# The strain normal to the plane of SiGe (P2_1/m) as a function of biaxial strain in the (001) plane

We searched for the biaxial strain in the (001) plane that brought the strain normal to the plane of SiGe (P2_1/m) to -0.909 %, to within 0.100 %, using PBE calculations in GPAW. Only a fixed set of settings was available for the simulations: -2.4, -1.2, +1.2 and +2.4 %.

A first calculation at -2.4 % yielded 1.234 %.

With the current value too high, the search drew on a basic fact: a crystal that is stretched in a plane usually gets thinner across it. Following it, the next run was made at -1.2 % and gave 0.575 %.

According to a linear estimate from the last two points, the target lay at about +1.5 %. The run at +1.2 %, the nearest setting, gave -0.500 %.

The last two runs, joined by a straight line, pointed to roughly +2.1 %. At +2.4 %, the closest setting on offer, the result was -0.929 %.

The value was within the tolerance of the target, which ended the search after four runs.